Search over share of Pd replaced by Ir for a target Debye temperature in Pd (fcc)

Calculations with PET-OMAD-S in UPET serve to locate the share of Pd replaced by Ir at which Pd (fcc) reaches a Debye temperature of 391.88 K, within 9.00 K. Only the settings 0, 25, 50, 75 and 100 % were available for the runs.

Starting at 0 %, the calculation gives 225.99 K. A value below the target came from the very first run, which used an extreme setting. Only the settings on the opposite side are left, and 50 % is tried next, giving 370.58 K. Moving in the right direction but falling short, the search continues at 75 %, which gives 392.92 K. That result lies close enough to 391.88 K, so no further run is needed.